### Screening crystals that contain niobium for a target Young's modulus

My aim is a crystal among 12 crystals that contain niobium with a Young's modulus of 164.8 GPa, give or take 10.0 GPa. I run PET-OMat-S calculations in UPET for one candidate after another. Here are the known values of the mean nearest-neighbour distance for the candidates, taken from earlier calculations.

```
candidate,structure,mean nearest-neighbour distance (Å)
Nb4BP2N,P-3m1,2.339
Ti2TaNbB8,Pmmm,1.985
Nb2Fe8WMo,P3m1,2.475
ZrNb3Si4,Pm,2.540
TiTa2Nb2N5,R-3m,2.187
TiNb2MoN4,P3m1,2.191
TiNbSi2,Pmmm,2.602
HfTaNb2N4,P3m1,2.222
Ta2NbC3,P-3m1,2.230
TiNb2Si6,C222,2.573
HfNb3Si4,Pm,2.535
TiNbSi2,Pmm2,2.608
```

Among crystals that contain niobium, earlier results show that a larger mean nearest-neighbour distance mostly goes with a lower Young's modulus. I let this guide which candidate to try.

First I calculated Ta2NbC3, and the Young's modulus is 438.5 GPa. Above target, so the next candidate is TiNbSi2 (Pmm2), with a larger mean nearest-neighbour distance of 2.608 Å. It gives 159.8 GPa. This is the crystal I was looking for, so the search ends after two runs.